This problem asks for the biaxial strain in the (001) plane that brings the volume per atom of PbSe (rock salt) to 29.650 Å³, within 0.090 Å³. Each run is a PET-OMat-S calculation in UPET. Runs are possible at -1.6, -0.8, 0, +0.8 and +1.6 %, and at no intermediate or other setting.

The first run, at 0 %, gives 30.044 Å³. The result so far is too high, and since stretching a crystal usually gives it more volume, the setting -0.8 % is the appropriate next step. It gives 29.611 Å³. This result is acceptable within the tolerance, which ends the search.